### LiNiO2 (R-3m): volume per atom as a function of biaxial strain in the (0001) plane

This entry seeks the biaxial strain in the (0001) plane at which LiNiO2 (R-3m) has a volume per atom of 8.603 Å³. A deviation of 0.020 Å³ is accepted. The runs use PBE in Quantum ESPRESSO. The permitted settings are -1.5, -0.75, 0, +0.75 and +1.5 %. Runs at other settings are not possible.

At -0.75 % the result is 8.509 Å³. The result up to now is too low. The relevant fact is that stretching a crystal usually gives it more volume. This points toward 0 %. At 0 % the value is 8.595 Å³. This lies within the tolerance, and the search ends.